This workflow looks for the thickness of a hydrogen-capped film with (11-20) faces that brings the minimum direct gap of SiGe3 (R3m) to 1.59 eV, with a tolerance of 0.03 eV. The calculations use HSE06@PBE in GPAW. The calculations start from structures that were relaxed earlier with PBE. Calculations are possible at 6, 8, 10 and 12 Å. Settings in between these values are not covered.

A first run is made at 12 Å. It gives 1.50 eV. The first run used the setting at one end of the available range, and its result was too low. Only settings on one side of it remain, so the next run uses 8 Å, which gives 1.79 eV. The target lies between the results at 8 Å and 12 Å, so the next run is at 10 Å, between the two. It gives 1.61 eV. This value matches 1.59 eV within the tolerance, which ends the search.